**Finding a crystal with a given change in volume per atom among point defects in crystals that contain selenium**

We look for a crystal with a change in volume per atom of -1.98 %, within 0.10 %, among 14 point defects in crystals that contain selenium. Each candidate is calculated separately with PBE+D3(BJ), using VASP. The distance to the site's neighbours of each candidate is already known from earlier calculations and is listed in the table below.

| candidate | crystal structure | defect | mean distance to neighbours (Å) |
|---|---|---|---|
| Sn4SeS7 | Pm | Bi-doped, cell of 24 atoms | 2.732 |
| TaSe2 | CdI2 type | 12.5% P, −2.25% biaxial strain in the (0001) plane | 2.459 |
| Ga2In2SeS3 | P3m1 | Hg-doped, +1.5% biaxial strain in the (0001) plane, cell of 32 atoms | 2.713 |
| Bi2TeSe | P3m1 | S-doped, cell of 36 atoms | 2.811 |
| HfSe2 | CdI2 type | P-doped, −0.75% biaxial strain in the (0001) plane, cell of 27 atoms | 2.529 |
| GaInSe2 | P-3m1 | Cd-doped, cell of 32 atoms | 2.618 |
| TaSnSe4 | P-3m1 | In-doped, cell of 24 atoms | 2.748 |
| InSe | P-6m2 | 25% As | 2.630 |
| Sb2Te2Se | R-3m | I-doped, cell of 35 atoms | 3.181 |
| In8Se7S | Pm | 12.5% Cd | 2.660 |
| Sn3Se4S2 | P3m1 | Br-doped, cell of 36 atoms | 2.892 |
| NbWTeSe3 | Pm | As-doped, cell of 24 atoms | 2.565 |
| BiSb3Se6 | R3m | 16.7% P | 2.711 |
| GaIn3Te2Se2 | P3m1 | Cd-doped, cell of 32 atoms | 2.784 |

Previous work on point defects in crystals that contain selenium indicates that a larger distance to the site's neighbours usually accompanies a larger change in volume per atom. This relation helps decide which candidate to try next.

The first candidate is Hg-doped Ga2In2SeS3, and its change in volume per atom comes out as -0.93 %.

The value is above the target. The next candidate therefore has a smaller distance to the site's neighbours: InSe with 25% As, at 2.630 Å, gives -1.58 %.

A straight line through the last two results puts the target at a distance to the site's neighbours of about 2.579 Å. Of the crystals left, As-doped NbWTeSe3 comes nearest (2.565 Å), and it gives -1.92 %.

That value is close enough to the target of -1.98 %, so this crystal is the one sought.